Worked exercise: screening crystals that contain tantalum for a given density of states near the Fermi level

The exercise asked which of 10 crystals that contain tantalum had a density of states near the Fermi level of 0.923 states/eV per atom, within 0.010 states/eV per atom. The density of states near the Fermi level was calculated with PBE in FLEUR MaX-R8.1, one candidate at a time. Before these calculations, the crystal structures had been relaxed with PBE+D3(BJ). The known mean atomic mass of each candidate is given below.

```
candidate  structure  mean atomic mass (u)
TaTe2       P6_3/mmc                145.38
TaMoS4         P-6m2                 67.52
TaSnTe2S2      P-6m2                103.16
TaReTe2S2      P-6m2                114.41
TaS2        P6_3/mmc                 81.69
TaS2            R-3m                 81.69
TaSe2      CdI2 type                112.96
TiTaTe4        P-3m1                123.20
TaWSe2S2       P-6m2                 97.81
TaSe2       P6_3/mmc                112.96
```

For crystals that contain tantalum, earlier results indicated that a higher mean atomic mass mostly went with a higher density of states near the Fermi level. We used this to choose among the candidates.

We began with TaSnTe2S2 and obtained 0.565 states/eV per atom.

The value lay below the target, so the search moved to a higher mean atomic mass. For TaTe2, with 145.38 u, the calculation gave 0.925 states/eV per atom.

This crystal fell within the tolerance, so the search was complete after two runs.